Calculations with PBEsol in VASP 6.6.1 were used to find the share of Ge replaced by Si at which Ge3C2 (Imm2) attains a lattice parameter c of 4.78 Å, within 0.01 Å. No settings other than 0, 16.7, 66.7, 83.3 and 100 % can be used in the calculations.

The calculation at 16.7 %, the first of the series, gave 4.72 Å.

As the value was too low and the direction of change was not yet known, a second run was made at 66.7 %. It gave 4.65 Å.

The last step went in the wrong direction, so the next run was made on the other side, at 0 %. It gave 4.78 Å.

The value agrees with the target of 4.78 Å within the tolerance, and the search was therefore stopped after three runs.